The task is to find, among 14 crystals of space group Cm, one with a transverse speed of sound of 5.60 km/s ± 0.09 km/s. Candidates are calculated one by one with PBEsol in the unnamed code. Earlier calculations provide the mean nearest-neighbour distance of every candidate. The table shows them.

| candidate | mean nearest-neighbour distance (Å) |
|---|---|
| Mg4TeS3 | 2.489 |
| K2Li3TlI3Br3 | 2.979 |
| AlGa3GeSb2Te | 2.528 |
| Al3GaGeSb2Te | 2.535 |
| Si2C | 1.860 |
| AlGaInAsP2 | 2.409 |
| NiPt3W | 2.654 |
| Zn2AlAgSeS3 | 2.323 |
| W2P3N | 2.033 |
| ScAl3Ga2N6 | 1.919 |
| Zn3In3As2PTe3 | 2.490 |
| ZrHfGe2O8 | 1.866 |
| AlGaIn3As5 | 2.509 |
| MgZn3Se4 | 2.453 |

In crystals of space group Cm, mean nearest-neighbour distance and transverse speed of sound mostly move in opposite directions, according to earlier results. So a larger mean nearest-neighbour distance points to a lower transverse speed of sound. This guides the choice.

The search starts with Mg4TeS3, whose transverse speed of sound is 2.37 km/s. The result is below the target, so a crystal with a smaller mean nearest-neighbour distance comes next. This is Si2C, with 1.860 Å. Its result is 5.62 km/s. This is the crystal that was sought. The search ends.